We search 11 crystals that contain gallium for an effective hole mass of 0.24 mₑ, within 0.05 mₑ, and calculate the effective hole mass for one candidate at a time with WC in GPAW. Earlier calculations supply the band gap for all candidates, and I list them here.

| candidate | structure | band gap (eV) |
|---|---|---|
| Ga3As2P | P3m1 | 0.7 |
| GaAlSb2 | R3m | 0.3 |
| Al2Ga2SbAs2P | Aem2 | 0.6 |
| Al3GaAs3P | Cm | 1.3 |
| YGaN2 | R-3m | 1.5 |
| LuGaO3 | R-3c | 3.5 |
| ScGaIn2O6 | R3 | 2.3 |
| Ga2TeSeS | Cc | 1.7 |
| Ga2O3 | R-3c | 2.4 |
| GaPSe2S2 | C2 | 1.5 |
| ZnGaInTe4 | I-4 | 0.9 |

Earlier results for crystals that contain gallium show that those with a larger band gap mostly have a larger effective hole mass. I use this to guide the choice. The first candidate is GaPSe2S2, and its effective hole mass is 0.60 mₑ. To bring the result down, we look for a crystal with a smaller band gap. ZnGaInTe4, at 0.9 eV, gives 0.18 mₑ. To raise the result, we look for a crystal with a larger band gap. Al3GaAs3P, at 1.3 eV, gives 0.22 mₑ. This matches 0.24 mₑ within the tolerance, so the search ends here after three runs.